At which shear strain ε_xz does the band gap of ZnGeP2 (chalcopyrite) reach 0.81 eV, give or take 0.01 eV? Calculations with LDA in the unnamed code can answer that. Runs are possible at 0, +0.4, +0.8, +1.2, +1.6 and +2 %, and at no other settings.

At 0 %, the first calculation comes out at 1.00 eV.

The opening run sat at one end of the range of settings, and its value was too high. With only one direction left to explore, we move to +0.4 %, which produces 0.99 eV.

That step went the right way but not far enough, so the next run is at +0.8 %, further on. It gives 0.94 eV.

The last two runs, joined by a straight line, reach the target at roughly +1.84 %. So the next run is at +2 %, the nearest setting available, giving 0.74 eV.

A linear estimate from the last two runs points to about +1.58 %. The nearest setting we can use is +1.6 %, and it gives 0.81 eV.

So +1.6 % is the answer, giving 0.81 eV against a target of 0.81 eV. It took five runs in all.

The table below lists every run described above, in the order in which they were made.

| strain (%) | band gap (eV) |
|---|---|
| 0 | 1.00 |
| 0.4 | 0.99 |
| 0.8 | 0.94 |
| 2 | 0.74 |
| 1.6 | 0.81 |